The aim is to identify, among 11 crystals that contain oxygen, a crystal whose band gap is 3.6 eV within 0.1 eV. Candidates are calculated sequentially with vdW-DF-C09, using SIESTA.

Earlier calculations give the following values of formation energy for the candidates.

<table>
<tr><th>candidate</th><th>structure</th><th>formation energy (eV/atom)</th></tr>
<tr><td>SnPbO3</td><td>cubic perovskite</td><td>-1.475</td></tr>
<tr><td>LaScO3</td><td>P-6m2</td><td>-3.395</td></tr>
<tr><td>BaSnO2</td><td>P4/nmm</td><td>-1.948</td></tr>
<tr><td>ScBiO3</td><td>R3c</td><td>-2.640</td></tr>
<tr><td>W2S5O</td><td>I4/mmm</td><td>-0.485</td></tr>
<tr><td>Ba2TaAlO6</td><td>Fm-3m</td><td>-3.500</td></tr>
<tr><td>FeNi2O3</td><td>P-3m1</td><td>-0.891</td></tr>
<tr><td>Ta3NbN4O4</td><td>Cm</td><td>-2.231</td></tr>
<tr><td>TiAl2Bi3O9</td><td>P4/mmm</td><td>-2.320</td></tr>
<tr><td>Hf2Al2O7</td><td>C2/m</td><td>-3.238</td></tr>
<tr><td>AlGaIn2O6</td><td>P-6m2</td><td>-2.271</td></tr>
</table>

Earlier results show that for crystals that contain oxygen the band gap is mostly smaller when the formation energy is higher. The choice of candidates follows this trend. Ta3NbN4O4 is calculated first. Its band gap is 2.0 eV. This is below the target, so a crystal with a lower formation energy is taken next: LaScO3, with a formation energy of -3.395 eV/atom. It gives 1.3 eV. The result for LaScO3 moved away from the target, contrary to the rule of thumb, so the formation energy alone does not determine the outcome. The search continues. Since the value falls short of the target, the search moves to a lower formation energy and takes Ba2TaAlO6 (-3.500 eV/atom). Its result is 3.6 eV. The result agrees with the target of 3.6 eV within the tolerance, and this crystal is therefore the one that was sought.